Identifying which of the crystals that contain aluminium meets a set mean nearest-neighbour distance

This search looked for a crystal among 11 crystals that contain aluminium whose mean nearest-neighbour distance was 2.717 Å to within 0.030 Å. Each candidate was calculated separately with MACE-MPA-0 in MACE.

The table below gives the known mean atomic mass of each candidate.

| candidate | mean atomic mass (u) |
|---|---|
| Ti4AlGa3 (Pmmm) | 53.5 |
| AlGaSbN (P3m1) | 58.1 |
| AlSbAsP (Cm) | 63.7 |
| Sc2AlN3 (P3m1) | 26.5 |
| Lu3AlO6 (Cm) | 64.8 |
| NbAl6Mo (Cmmm) | 43.8 |
| AlGaInSb3 (Cm) | 96.1 |
| Mg2AlCuTe4 (I-42m) | 81.2 |
| Sc6AlGaN8 (Pmm2) | 29.9 |
| ScAl3Ga4O12 (P1) | 29.8 |
| AlBiAsP (P3m1) | 85.5 |

Among crystals that contain aluminium, a higher mean atomic mass had mostly gone with a larger mean nearest-neighbour distance in earlier results, and the choice was guided by this.

The first calculation, for Lu3AlO6, gave 2.010 Å.

To bring the value up toward the target, AlGaInSb3 was taken next for its higher mean atomic mass of 96.1 u. The result was 2.712 Å.

Its result lay close enough to the target of 2.717 Å, so this was the crystal that was looked for.